The aim is to find the biaxial strain in its plane at which the minimum direct gap of Ge2TeSe (single layer) reaches 0.91 eV, within 0.01 eV, using r2SCAN calculations in GPAW 26.7.0. These results rest on structures relaxed earlier with r2SCAN+rVV10. Runs are possible only at the following settings: 0, +0.5, +1 and +2 %.

The search begins at 0 %, which gives 0.83 eV. Too low at the extreme setting means the remaining settings are all on one side. The next run uses +1 % and returns 0.89 eV.

Going further in the same direction, the run at +2 % gives 0.95 eV. Neither +1 % nor +2 % is close enough, although these neighbouring settings give results on either side of 0.91 eV. Of the two, +1 % is closer, at 0.89 eV. A linear estimate between them reaches the target at roughly +1.33 %.

Listed here, in the order they were made, are all the runs covered in this report.

```
strain (%)	minimum direct gap (eV)
0	0.83
1	0.89
2	0.95
```